We seek, among 10 crystals of 5 elements, a crystal whose band gap equals 2.513 eV to within 0.200 eV. Each candidate is computed in turn with PBE in Quantum ESPRESSO 7.5. Geometry relaxation had been carried out with PBEsol before these calculations. The table below lists the known mean atomic mass of every candidate.

```
candidate	structure	mean atomic mass (u)
Li2GeSnN2O2	Pc	33
Zr2TaNbC2N2	Pm	64
Ba3SrTaNbO9	P3m1	61
Sr2MnInO5F	Pmmm	44
Al2GaInSb2As2	Pm	79
CsKY2Cd2N4	I-42m	63
ZrHfSiGeO8	I-4m2	42
Li2Ta3NbAg2O12	R3	53
BaSrHfTiO6	I-4	55
Zr2Hf2SiGe3O16	P-4m2	43
```

Earlier results for crystals of 5 elements indicate that those with a higher mean atomic mass mostly have a smaller band gap, which is used to guide the search. We begin with Zr2TaNbC2N2, obtaining 0.000 eV. Since the value is too low, Sr2MnInO5F is tried next, having a lower mean atomic mass of 44 u. It yields 0.000 eV. A lower mean atomic mass is needed, and Li2GeSnN2O2 (33 u) is calculated next, returning 2.327 eV. With this, the crystal sought is found after three runs.